Dependence of the volume per atom of CoWP (Pnma) on biaxial strain in the (001) plane

Calculations with UPET 0.3.1 at the PET-OMat-S level are used to find the biaxial strain in the (001) plane at which CoWP (Pnma) has a volume per atom of 11.89 Å³ ± 0.04 Å³. The data set contains runs at -2.4, -1.2, 0, +1.2 and +2.4 % and at no other settings.

A first calculation at 0 % gives 12.23 Å³. The current value is too high. Since stretching a crystal usually gives it more volume, the next setting is -1.2 %, which gives 12.06 Å³. A straight line through the last two runs reaches the target at about -2.4 %. The nearest available setting is -2.4 %, which gives 11.90 Å³. The result matches 11.89 Å³ within the tolerance. The search ends after three runs.